Task: find the biaxial strain in the (001) plane at which Zr5Te4 (I4/m) has a density of 7.325 g/cm³ (tolerance 0.030 g/cm³). Method: r2SCAN, in VASP 6.6.1. Given: calculations can be carried out at -4.5, -3, -1.5 and 0 % and at no intermediate or further setting.

Run 1 (-4.5 %): 7.406 g/cm³.

It is known that stretching a crystal usually lowers its density. With the value too high, the search moves to -3 %, which gives 7.280 g/cm³. The target 7.325 g/cm³ falls between the results for -4.5 % and -3 %, which are adjacent settings. Both miss the tolerance. Closest: -3 %, at 7.280 g/cm³. A straight line between the two results crosses the target near -3.5 %.